This section describes a search among 11 crystals that contain silicon for a volume per atom of 8.449 Å³, with a tolerance of 0.200 Å³. Calculations are performed with SevenNet-l3i5 in SevenNet 0.13.0, one candidate at a time. The candidates are listed below together with their mean atomic mass, which is known beforehand.

```
candidate       structure  mean atomic mass (u)
Hf5SiN8              R-3m                 73.76
Li4Ti2SiSnO10       P-4m2                 23.90
Hf2Nb2Si3Ge            Pm                 87.46
SnSiO4             C222_1                 35.13
MgZnSiO4       I2_12_12_1                 25.97
Si2SnC3            Cmc2_1                 35.15
TiSi                 Pnma                 37.98
Si3GeO8              Immm                 23.74
Si3Ge3Sn2            P3m1                 67.45
HfCoNiSi2            Cccm                 70.46
Pd3PtSiGe3             Pm                 95.04
```

In earlier results for crystals that contain silicon, the volume per atom is mostly larger when the mean atomic mass is higher. The selection of candidates is based on this. A first calculation is made for TiSi, yielding 14.919 Å³. A lower mean atomic mass is sought in the next candidate because the last result lies above the target. This leads to Si3GeO8, with 23.74 u, which gives 8.399 Å³. This crystal is therefore accepted as the one looked for, and the search is concluded.